Task: find the biaxial strain in the (0001) plane at which the in-plane stress of HfRhGe (P-62m) reaches 1.95 GPa, within 0.50 GPa. Calculations with r2SCAN in VASP answer this. The available settings are -2, -1, +1 and +2 %, and nothing in between can be run.

The first run, at −2 %, gives −5.75 GPa. The value so far is too low. Since more stretching needs more tensile stress, the next setting is +1 %. It gives 2.04 GPa. Here the search ends, since the result is within the tolerance. For exactly 1.95 GPa, interpolation between runs gives about +0.97 %.